A screen of crystals with the wurtzite structure for a given minimum direct gap

The aim is to find, among 14 crystals with the wurtzite structure, one with a minimum direct gap of 8.399 eV (tolerance 0.100 eV). Candidates are calculated one by one using TPSS in VASP.

Previous calculations supply the volume per atom of each candidate, shown in the table that follows.

| candidate | volume per atom (Å³) |
|---|---|
| SiSn | 27.7 |
| ZnSe | 23.3 |
| CdSe | 29.8 |
| ZnTe | 29.1 |
| ZnS | 20.0 |
| MgO | 12.0 |
| SiC | 10.4 |
| AlAs | 23.2 |
| GaN | 11.6 |
| AlN | 10.5 |
| CdTe | 36.1 |
| ZnO | 12.2 |
| GaP | 20.6 |
| BN | 6.0 |

For crystals with the wurtzite structure, earlier results link a larger volume per atom to a smaller minimum direct gap in most cases, so candidates were chosen with this in mind.

GaP is calculated first and gives 1.426 eV. To bring the value up, a candidate with a smaller volume per atom is needed. BN, whose volume per atom is 6.0 Å³, gives 8.466 eV. The search ends with this crystal, whose result is within the tolerance.